Screening crystals of four elements for a wanted band gap

Goal: find, among 9 crystals of four elements, a crystal whose band gap is 1.1 eV give or take 0.1 eV. Method: PBEsol, code: VASP, one crystal per run. Earlier calculations give the formation energy for each candidate, as listed below.

| candidate | formation energy (eV/atom) |
|---|---|
| KHSO4 (P2_1/c) | -1.6686 |
| Zr2CuAgSi4 (P-4m2) | -0.5196 |
| TaReMoP3 (Amm2) | -0.6504 |
| Zn2Fe3Co3C2 (P4mm) | -0.0548 |
| VPb2AsO6 (Amm2) | -1.6466 |
| Ta2PbBi2O9 (I4/mmm) | -2.1419 |
| InNi2AuBi (P3m1) | -0.0767 |
| Al3In2SbAs4 (Cm) | -0.2717 |
| K2AgBiI6 (Fm-3m) | -0.9333 |

To pick candidates we lean on earlier results for crystals of four elements: those with a higher formation energy mostly have a smaller band gap. For Zn2Fe3Co3C2, the first candidate, the band gap is 0.0 eV. Since we fell short, we look for a lower formation energy. Zr2CuAgSi4, at -0.5196 eV/atom, gives 0.0 eV. Below target, so we go to K2AgBiI6, whose formation energy is lower at -0.9333 eV/atom. Result: 0.6 eV. The result is below the target. We move to a lower formation energy and pick VPb2AsO6 (-1.6466 eV/atom), which gives 1.1 eV. This is within the tolerance, so the search ends with this crystal after four runs.